This entry searches for the share of P replaced by S at which the lattice parameter c of AlP (wurtzite) is 6.3172 Å, allowing 0.0040 Å. PBE calculations in VASP supply the values. The calculations can be set up at 0, 5.56, 12.5 and 25 %, and at no other settings.

Starting at 12.5 %, the calculation gives 6.3096 Å.

That is too low. With one run it is not yet clear which way to go, so a second run is made at 0 %. It gives 6.3786 Å.

Between 0 % and 12.5 % the value passes the target, so 5.56 % is next. It gives 6.3199 Å.

The result is within the tolerance, so no further runs are needed. The search took three runs in total.

Below is the full list of these runs, in the order in which they were run.

| share replaced (%) | c (Å) |
|---|---|
| 12.5 | 6.3096 |
| 0 | 6.3786 |
| 5.56 | 6.3199 |